For Ba2SrCaTi4O12 (I4/mmm), the biaxial strain in the (110) plane is adjusted until the density comes to 5.487 g/cm³, within 0.010 g/cm³. The density is calculated with PET-OMAD-S in UPET 0.3.1. Runs are available only at -3, -2, -1 and 0 %.

At 0 %, the first run gives 5.414 g/cm³. So far the result is too low. Because stretching a crystal usually lowers its density, the search moved to −1 %. That run gave 5.489 g/cm³. This is within the tolerance of the target, so the search stops.